## Tuning the density of CaF2 (fluorite) by pressure

Calculations with PET-OMat-S, carried out in UPET 0.3.1, are used to find the pressure that brings the density of CaF2 (fluorite) to 3.162 g/cm³, within 0.010 g/cm³. The data cover the settings 0, 2, 4 and 8 GPa and no others.

The first run, at 0 GPa, gives 3.088 g/cm³.

So far the result is too low, and pressure raises the density. The search therefore moves to 4 GPa, which gives 3.235 g/cm³.

A straight line through the last two runs reaches the target at about 2.0 GPa. The nearest available setting is 2 GPa, which gives 3.164 g/cm³.

Here the result is close enough to 3.162 g/cm³ to fall within the tolerance, which ends the search.